This part looks for a crystal among 9 crystals that contain boron whose volume per atom is 8.5 Å³, with a tolerance of 0.5 Å³. Candidates are calculated one after the other with r2SCAN, using VASP. For every candidate, the mean atomic mass is already available, as shown below.

```
candidate       structure  mean atomic mass (u)
Mg3PbB              Pm-3m                 58.18
GaBAs2                R3m                 57.59
Sc2GaB3Sb6           P3m1                 76.89
ScZr3B2C4            Amm2                 38.83
Hf5B4N               R-3m                 94.97
Al2In4B2Sb3As5         P1                 79.67
GaBN2               P-4m2                 27.14
AlB3As2N2            Imm2                 29.66
AlInB2N4               Cm                 27.43
```

The choice of candidates was guided by a trend seen in earlier results for crystals that contain boron: those with a higher mean atomic mass mostly have a larger volume per atom.

The first calculation is for Al2In4B2Sb3As5 and gives 25.1 Å³. The result lies above the target, so GaBN2 is tried next, as its mean atomic mass is lower (27.14 u). It gives 8.4 Å³. The result is within the tolerance, which means this crystal is the answer, found after two runs.